### Screening crystals with the zinc-blende structure by minimum direct gap

Among 8 crystals with the zinc-blende structure, which one reaches a minimum direct gap of 3.9 eV, within 0.1 eV? Calculations with G0W0@PBE in ABINIT go through them one at a time. The structures used here had been relaxed beforehand with a different method, PBE.

Here is the mean atomic mass of every candidate, which is known beforehand.

| candidate | mean atomic mass (u) |
|---|---|
| MgO | 20.15 |
| BAs | 42.87 |
| AlP | 28.98 |
| BSb | 66.28 |
| BP | 20.89 |
| GeC | 42.32 |
| BN | 12.41 |
| GaP | 50.35 |

Among crystals with the zinc-blende structure, a higher mean atomic mass has mostly gone with a smaller minimum direct gap in earlier results. That is used here to pick candidates.

The search opens with MgO, and the result is 5.6 eV.

That is too high, so a crystal with a higher mean atomic mass is next: AlP, whose mean atomic mass is 28.98 u. It gives 3.9 eV.

That matches 3.9 eV closely enough, so this crystal is the one.